**Finding a target minimum direct gap among films with (11-20) faces that contain fluorine**

This search goes through 11 films with (11-20) faces that contain fluorine until one reaches a minimum direct gap of 5.81 eV within 0.20 eV. Calculations use PBE in GPAW, one candidate at a time.

For each candidate, the mean nearest-neighbour distance is already known from previous calculations:

| candidate | crystal structure | film | mean nearest-neighbour distance (Å) |
|---|---|---|---|
| Sr2ClF3(11-20) | R3m | 8.3 Å | 2.458 |
| BaGeF6(11-20) | R-3m | 7.5 Å | 1.955 |
| NaYF4(11-20) | R-3m | 3.9 Å | 2.169 |
| BaSrF4(11-20) | R-3m | 4.3 Å | 2.452 |
| Cs2IF(11-20) | R-3m | 4.8 Å | 3.061 |
| YAgF4(11-20) | R-3m | 7.9 Å | 2.229 |
| BaSnF6(11-20) | R-3 | 7.6 Å | 2.087 |
| Sr4BrN2F(11-20) | – | 8 Å, Br at the surface | 2.500 |
| Pb2PF(11-20) | R-3m | 8.3 Å | 2.512 |
| Sr2NF(11-20) | – | 8 Å, F at the surface | 2.445 |
| CsNaF2(11-20) | R-3m | 7.6 Å | 2.393 |

For films with (11-20) faces that contain fluorine, earlier results link a larger mean nearest-neighbour distance to a smaller minimum direct gap in most cases. This trend guides which candidate is tried next.

Starting with BaSnF6(11-20), we obtain a minimum direct gap of 5.31 eV. Too low. The next candidate, BaGeF6(11-20), has a smaller mean nearest-neighbour distance of 1.955 Å and gives 5.73 eV. This crystal meets the target of 5.81 eV within tolerance, so the search stops.